Among 10 crystals that contain tantalum, I searched for one with an elastic constant C33 within 20.00 GPa of 261.78 GPa, calculating the candidates one at a time with PET-OMat-S in UPET 0.3.1.

The table below lists the formation energy of each candidate, taken from earlier calculations.

\begin{tabular}{lrr}
\hline
candidate & structure & formation energy (eV/atom) \\
\hline
Ta2B & CdI2 type & -0.400 \\
Ta2Cu3 & I4/mmm & 0.107 \\
TaAl2Co & P4/mmm & -0.255 \\
Ti2TaRu4W & P4/mmm & -0.350 \\
TaAlNiRu & P4mm & -0.462 \\
Ta2CrCN2 & P-6m2 & -0.612 \\
Ta2MoN3 & P-6 & -0.845 \\
Ta3Nb5N8 & P3m1 & -1.166 \\
TaSbS2 & P-6m2 & -0.767 \\
Ta2Ag & I4/mcm & 0.482 \\
\hline
\end{tabular}

For crystals that contain tantalum, earlier results indicate that a higher formation energy mostly goes with a smaller value of elastic constant C33, and I chose the candidates with this in mind. My first calculation was for Ta2MoN3. The result is 590.83 GPa. Since the result is too high, the next candidate has a higher formation energy. I chose TaAl2Co (-0.255 eV/atom), which gives 248.81 GPa. This is the crystal sought, with a value that matches 261.78 GPa within the tolerance.